**Strain along [100] under uniaxial stress required for a target volume per atom in Si4GeSn2C5 (Pm)**

At which strain along [100] under uniaxial stress does the volume per atom of Si4GeSn2C5 (Pm) come to 13.110 Å³, within 0.010 Å³? Calculations with r2SCAN in VASP answer this. Runs are possible at -2.4, -1.2, 0, +1.2 and +2.4 % and at no other setting.

We start at +1.2 %, which gives 13.311 Å³.

The value so far is too high. Since stretching a crystal usually gives it more volume, the next run moves to 0 %, which gives 13.240 Å³.

Drawing a straight line through the last two results gives about -2.2 % for the target. The closest setting that can be run is -2.4 %. It gives 13.106 Å³.

With this result inside the tolerance, the search for 13.110 Å³ is complete after three runs.

A complete record of the runs, kept in the order in which they were made, is given below.

| strain (%) | volume per atom (Å³) |
|---|---|
| 1.2 | 13.311 |
| 0 | 13.240 |
| -2.4 | 13.106 |